For ScInN2 (R-3m), the strain along [0001] under uniaxial stress is varied until the volume per atom comes to 11.844 Å³ within 0.020 Å³. Runs use MACE 0.3.16 with MACE-MPA-0. Calculations can be run at -4.5, -3, -1.5 and 0 % and at no other settings.

Starting at 0 %, the result is 12.172 Å³. It is known that stretching a crystal usually gives it more volume. As the value so far is too high, −3 % is chosen next and yields 11.937 Å³.

The linear estimate from the last two runs is about −4.2 %. The next run uses the nearest available setting, −4.5 %, and gives 11.832 Å³. This meets the target 11.844 Å³ within the tolerance. The search ends here, after three runs.